Among 11 point defects in crystals that contain scandium, we seek one with a defect formation energy of 3.8 eV (within 0.5 eV). Candidates are calculated singly, with PBE in the unnamed code, until one meets this. Earlier calculations give the outward shift of the neighbours for every candidate, as set out in the following table.

```
candidate   crystal structure                                               defect  mean outward shift of neighbours (Å)
Sc4Al3InN8               C2/m  N vacancy (next to 4 Al and 2 Sc), cell of 47 atoms                                 0.079
Sc4In3N7                 C2/m    Sc-on-In antisite (site 2 of 2), cell of 28 atoms                                -0.056
ScHf3Al12                P4mm           Al vacancy (site 1 of 8), cell of 31 atoms                                -0.024
ScGa3O6                    Cm           Ga vacancy (site 1 of 3), cell of 29 atoms                                 0.214
ScNbPb2O6                Amm2           O vacancy (next to 2 Sc), cell of 29 atoms                                 0.149
ScInN2                   R-3m                         Sc vacancy, cell of 31 atoms                                 0.141
ScAl2InO6                  R3           Al vacancy (site 2 of 2), cell of 39 atoms                                 0.191
Sc3AlN4                  C2/m                         Al vacancy, cell of 31 atoms                                 0.183
YSc5In2N8                 R3m    Sc-on-In antisite (site 2 of 2), cell of 48 atoms                                -0.055
Sr2ScVO6                 I4/m                  Sc-on-Sr antisite, cell of 30 atoms                                -0.059
ScAl3Ga2N6               C2/m            N vacancy (site 2 of 2), cell of 35 atoms                                -0.015
```

For point defects in crystals that contain scandium, previous results indicate that the defect formation energy is mostly higher where the outward shift of the neighbours is larger. The search makes use of this when choosing the next crystal. First, the Sc vacancy in ScInN2 is calculated, giving 8.9 eV. That is too high, so the next candidate is a crystal with a smaller outward shift of the neighbours: the N vacancy in Sc4Al3InN8, whose outward shift of the neighbours is 0.079 Å. It gives 3.3 eV. This is the crystal that was sought, so the search stops after two runs.